Among 13 crystals of the WC type, we looked for a linear thermal expansion coefficient at 300 K of 5.4 ×10⁻⁶/K, within 0.2 ×10⁻⁶/K. The linear thermal expansion coefficient at 300 K was computed with PET-OMAD-S in UPET 0.3.1 for one candidate at a time. Earlier calculations give the shear modulus of every candidate. These values are listed below.

```
candidate	shear modulus (GPa)
ZrTe	64.27
MoC	212.23
MoSb	73.75
ZrSe	77.97
TaN	199.46
VSe	93.57
IrRu	194.66
TiS	109.81
LiPd	40.73
NbC	111.32
TaC	128.66
HfS	105.90
WC	256.73
```

We guided the choice by a trend seen in earlier results for crystals of the WC type. Those with a higher shear modulus mostly show a smaller linear thermal expansion coefficient at 300 K.

For ZrTe, the first candidate, the linear thermal expansion coefficient at 300 K is 9.1 ×10⁻⁶/K.

The value is too high. The next candidate, TaC, has a higher shear modulus of 128.66 GPa and gives 6.6 ×10⁻⁶/K.

To lower the result, we chose IrRu, whose shear modulus is higher (194.66 GPa). This gives 6.6 ×10⁻⁶/K.

The result exceeds the target. MoC, with its higher shear modulus of 212.23 GPa, gives 4.5 ×10⁻⁶/K.

The linear estimate for the shear modulus is 204.70 GPa. Among those left, TaN is closest, at 199.46 GPa. Its value is 5.4 ×10⁻⁶/K.

This is the crystal that was sought.